At which biaxial strain in the (100) plane does the density of ZrTiPd2Si4 (Pm) come to 6.02 g/cm³, within 0.01 g/cm³? I tried to answer this with r2SCAN calculations in VASP. I could only run the calculations at -2, -1, 0, +1 and +2 %, so the answer has to come from those settings.

At 0 %, the result is 6.13 g/cm³. So far the value was too high. It is well established that stretching a crystal usually lowers its density, so the next setting to try was +2 %, and it gave 6.02 g/cm³. Since this is within the tolerance, there was no need for another run.